Dependence of the volume per atom of HfSn2S6 (P-3m1) on biaxial strain in the (0001) plane

Aim: to find the biaxial strain in the (0001) plane at which the volume per atom of HfSn2S6 (P-3m1) reaches 21.87 Å³, within 0.07 Å³. Method: r2SCAN+D3(BJ) calculations in VASP. The available settings are limited to -3, -2, -1 and 0 %, and each run uses one of these.

An initial run at -2 % returns 22.06 Å³. At this stage the result is too high, and stretching a crystal usually gives it more volume. Setting -3 % is therefore run next. It gives 21.73 Å³. Settings -3 % and -2 % are neighbours, and the target of 21.87 Å³ lies between their results. Neither result is acceptable. The closest is that for -3 %, namely 21.73 Å³, and linear interpolation between the two suggests the target would be met at about -2.6 %.